Among 12 crystals of space group I-42d, which one has a Debye temperature of 233.8 K to within 10.0 K? We calculate the Debye temperature with SevenNet-l3i5 in SevenNet, taking one candidate at a time.

We begin from the mean nearest-neighbour distance of the candidates, taken from earlier calculations and given in the table that follows.

```
candidate  mean nearest-neighbour distance (Å)
MgSiAs2                                  2.450
MgSiN2                                   1.850
CdSnAs2                                  2.671
CdSiAs2                                  2.465
In2SnTe                                  2.890
MnCdTe2                                  2.784
Ga2AsP                                   2.409
MgHfAs2                                  2.611
ZnBeS2                                   2.179
CdSiSb2                                  2.678
MgSiP2                                   2.338
GeSn2N4                                  1.952
```

For crystals of space group I-42d, earlier results indicate that the Debye temperature is mostly lower where the mean nearest-neighbour distance is larger. The choice of candidates follows this trend.

For CdSiSb2, the first candidate, the calculation yields 169.5 K. This is too low, so the next candidate should have a smaller mean nearest-neighbour distance. We take MgHfAs2, with a mean nearest-neighbour distance of 2.611 Å, and obtain 156.3 K. With MgHfAs2 the value moves away from the target, which shows that the mean nearest-neighbour distance is not the only factor. We carry on with the search. We are below the target, so a crystal with a smaller mean nearest-neighbour distance comes next. For CdSiAs2, with 2.465 Å, the value is 231.1 K. This value lies within the tolerance of the target, so this crystal is the one we were looking for.